### Finding the pressure that gives WC (WC type) a target lattice parameter a

At which pressure does the lattice parameter a of WC (WC type) come to 2.898 Å, within 0.001 Å? To answer this, PBEsol calculations are run in GPAW 26.7.0 at several settings. No run can be made at settings other than 0, 2.5, 5 and 7.5 GPa.

The first run, at 5 GPa, gives 2.886 Å. Because pressure usually shortens the lattice parameters, and the value so far is too low, the workflow moves to 0 GPa. This run gives 2.898 Å. This value matches 2.898 Å within the tolerance, which ends the search.